The question here is at which biaxial strain in the (001) plane the density of HgCdSe2 (P-4m2) reaches 6.940 g/cm³, within 0.007 g/cm³. I answer it with calculations using Stillinger-Weber in LAMMPS 22 Jul 2025. The calculations can be set up at -1, -0.5, 0, +0.5 and +1 %, and at no other settings.

First run: at 0 %, the value is 7.004 g/cm³. So far the result is too high. It is known that stretching a crystal usually lowers its density. That points to +0.5 % as the next setting, and it gives 6.970 g/cm³.

A straight line through the last two runs reaches the target at about +0.94 %. The nearest available setting is +1 %, which gives 6.936 g/cm³. This lies within the tolerance of the target, so the search ends here.